Finding the biaxial strain in the (110) plane that sets the mean nearest-neighbour distance of BaZrO3 (cubic perovskite)

This search looks for the biaxial strain in the (110) plane at which BaZrO3 (cubic perovskite) has a mean nearest-neighbour distance of 2.3000 Å, within 0.0005 Å. Each run uses PBE in CP2K. Runs are available only at -1, 0, +1 and +2 %.

Starting at +2 %, the calculation gives 2.3016 Å. So far the result is too high. Because stretching a crystal usually moves its atoms apart, the search moved to 0 %. That run gave 2.2964 Å. A straight line through the last two runs reaches the target at about +1.4 %. The nearest available setting is +1 %. It gives 2.2989 Å. No available setting reaches 2.3000 Å within the tolerance. The bracketing neighbours are +1 % and +2 %. The closest result is 2.2989 Å, from +1 %. A straight line through both results crosses the target at roughly +1.4 %.